Which of 8 crystals of space group P6_422 has a minimum direct gap within 0.30 eV of 2.87 eV? Candidates are calculated one by one with HSE06@PBE in GPAW. The calculations use geometries relaxed earlier with PBEsol.

Each candidate's mean atomic mass is known beforehand and is given in the table below.

```
candidate  mean atomic mass (u)
SiO2                       20.0
CO2                        14.7
LuPO4                      45.0
ZnTe                       96.5
SnO2                       50.2
CdTe                      120.0
MgTe                       76.0
ZnS                        48.7
```

The candidates are crystals of space group P6_422. For such crystals of space group P6_422, earlier results link a higher mean atomic mass with a smaller minimum direct gap in most cases. The choice relies on this link.

Starting with SnO2, the result is 3.74 eV.

The result is too high, so the next candidate has a higher mean atomic mass: MgTe, at 76.0 u. It gives 2.60 eV.

The result matches the target of 2.87 eV within the tolerance, so this crystal is the one sought.